Find the biaxial strain in the (001) plane for which the volume per atom of TaSiGe (I4mm) is 15.52 Å³, to within 0.03 Å³. The volume per atom comes from PBE calculations in CP2K 2026.2. The available settings are -0.75, 0, +0.75 and +1.5 %. There are no runs at any other setting.

The first run is at +0.75 % and gives 15.88 Å³. We know that stretching a crystal usually gives it more volume. With the current value too high, that points to -0.75 %, and the run there gives 15.52 Å³. That is within the tolerance, so the search stops here.